For Ta2VSi6 (C222), the question is which biaxial strain in the (001) plane gives a volume per atom of 13.81 Å³, to within 0.07 Å³. It is answered with PBE calculations in GPAW 26.7.0. Only the following settings can be calculated: -3, -1.5, 0, +1.5 and +3 %.

Starting at 0 % gives 14.16 Å³. So far the value is too high. It is known that stretching a crystal usually gives it more volume. Accordingly, -3 % is tried next and gives 13.49 Å³. Drawing a straight line through the last two results gives about -1.6 %, so the next run is at -1.5 %, the nearest setting. It gives 13.82 Å³. This is within the tolerance, so the search ends.